The task is to find, among 15 crystals of the Cu3Au type, a crystal whose Young's modulus is 50 GPa. A deviation of 10 GPa is allowed. The calculations use PBEsol in VASP 6.6.1, one crystal after another. The table lists the volume per atom for each candidate. These values come from earlier calculations.

```
candidate  volume per atom (Å³)
ZrRh3                    14.881
MnCu3                    12.012
FeCu3                    11.497
LiAg3                    15.921
La3Sn                    30.304
AlPb3                    27.578
ZrIr3                    15.236
Cd3Pb                    23.745
Mg3Sb                    22.340
Mg3In                    22.061
Sc3In                    22.209
Ti3Au                    16.197
Al3Ag                    16.411
Cu3Rh                    12.000
ZrCo3                    12.501
```

To choose, we look at earlier results for crystals of the Cu3Au type. There, a lower Young's modulus mostly goes with a larger volume per atom. We start with ZrCo3. The result is 203 GPa. This is too high. So we pick a crystal with a larger volume per atom: Sc3In, with 22.209 Å³. It gives 91 GPa. Draw a straight line through the last two points. It meets the target near a volume per atom of 25.763 Å³. The closest remaining candidate is AlPb3 (27.578 Å³). The result is 26 GPa. By a linear estimate, the target needs a volume per atom of about 25.596 Å³. The nearest crystal left is Cd3Pb, with 23.745 Å³. Its value is 28 GPa. We are too low. A crystal with a smaller volume per atom should help. Mg3Sb has 22.340 Å³ and gives 48 GPa. The search ends here, since this crystal is the one we looked for.